Goal: among 12 films that contain scandium, one with a band gap of 1.49 eV, within 0.20 eV. I run r2SCAN in VASP on the candidates one after the other.

I collected the mean nearest-neighbour distance of the candidates from earlier calculations:

```
candidate,crystal structure,film,mean nearest-neighbour distance (Å)
ScCd3(0001),P6_3/mmc,4.8 Å,2.9689
YScN2(100),P4/nmm,10.1 Å,2.1960
YScO3(010),P2_1/m,3.7 Å,2.0542
Sc2AlIn2N5(100),C2/m,13.7 Å,2.1395
ScAlO3(11-20),R-3,10.0 Å,1.8967
ScZn(110),CsCl type,14.0 Å,2.8693
ScInN2(010),Pmmn,4.6 Å,2.2171
YSc2AlInN5(010),Imm2,4.6 Å,2.1630
Sc2InNi2(100),P4/mbm,7.1 Å,2.5645
ScNbO4(001),P2/c,5.1 Å,1.8946
Sc2O3(0001),P-3m1,11.1 Å,2.1155
ScCu2IN2(11-20),P-6m2,9.7 Å,2.1047
```

Among films that contain scandium, a larger mean nearest-neighbour distance has mostly gone with a smaller band gap in earlier results, so I let that guide the choice. Candidate 1 is ScNbO4(001). Result: 3.25 eV. That is too high, so next is a crystal with a larger mean nearest-neighbour distance: YScN2(100), at 2.1960 Å. It gives 0.87 eV. Linear estimate: mean nearest-neighbour distance about 2.1175 Å. Nearest remaining: Sc2O3(0001), 2.1155 Å. Result: 4.34 eV. A straight line through the last two results puts the target at a mean nearest-neighbour distance of about 2.1816 Å. Among those left, YSc2AlInN5(010) comes nearest (2.1630 Å), and it gives 1.57 eV. That matches 1.49 eV within tolerance, so I have my crystal.